The band gap of KLi2BN2 (I4/mmm) depends on the biaxial strain in the (110) plane. Target: 3.427 eV, tolerance 0.006 eV. Each run is a WC calculation in PySCF. Structures were not relaxed in these runs. They had been relaxed earlier with LDA. We can run at 0, +0.5, +1 and +1.5 % and at no other setting.

Start at +1.5 %. Result: 3.345 eV.

The first run used a setting at the end of the range. Its result was too low. Only settings on one side remain. The next run uses +0.5 %. It gives 3.426 eV. This is within the tolerance. The search ends after two runs.